PBE calculations with GPAW 26.7.0 locate the strain along [010] under uniaxial stress giving HfNbSi2Ge2 (C2) a transverse strain of 0.123 % (tolerance 0.010 %). Calculations are available only at -1, -0.5, +0.5 and +1 %.

The first run, at +1 %, gives −0.109 %. The current value is too low, and a crystal that is stretched in one direction usually shrinks across it. The search therefore moves to −0.5 %, with 0.057 %. A straight line through the last two runs reaches the target at about −1.10 %. The nearest available setting, −1 %, gives 0.117 %. With this result within tolerance, the search for 0.123 % ends.

Runs are summarized below in the sequence in which they were carried out.

| strain (%) | transverse strain (%) |
|---|---|
| 1 | −0.109 |
| −0.5 | 0.057 |
| −1 | 0.117 |